We calculate the volume per atom of Fe3Ni2Pt (C2/m) with PET-OMat-S in UPET at several values of the biaxial strain in the (001) plane until it equals 12.531 Å³ within 0.020 Å³. The available settings are 0, +1, +2 and +3 %, and no others.

A first run at 0 % yields 12.152 Å³.

Because stretching a crystal usually gives it more volume, a value that is too low calls for +1 %. Result: 12.273 Å³.

The last two runs, joined by a straight line, point to about +3.1 %. At +3 %, the closest available, the result is 12.520 Å³.

This is within the tolerance of the target, so the search ends.